Find which of 14 crystals with the bcc structure has an elastic constant C12 within 8 GPa of 36 GPa. Each candidate is calculated in turn, using PBE in VASP 6.6.1.

We begin with the mean nearest-neighbour distance of each candidate, known from earlier calculations.

```
candidate  mean nearest-neighbour distance (Å)
K                                         4.57
Ru                                        2.64
Co                                        2.43
Pd                                        2.72
In                                        3.31
Tl                                        3.44
Ta                                        2.87
Rb                                        4.90
Ba                                        4.34
Sc                                        3.18
Au                                        2.86
Mg                                        3.10
Cr                                        2.46
Ca                                        3.80
```

Earlier results for crystals with the bcc structure show that those with a larger mean nearest-neighbour distance mostly have a lower elastic constant C12. This guides the choice.

1. Starting with Cr, the calculated elastic constant C12 is 137 GPa.
2. Above target, so the next candidate has a larger mean nearest-neighbour distance. This is Sc, at 3.18 Å, giving 53 GPa.
3. A linear estimate from the last two results gives a mean nearest-neighbour distance of roughly 3.33 Å. The closest remaining candidate is In, at 3.31 Å, which gives 34 GPa.

This crystal therefore meets the requirement, which ends the search.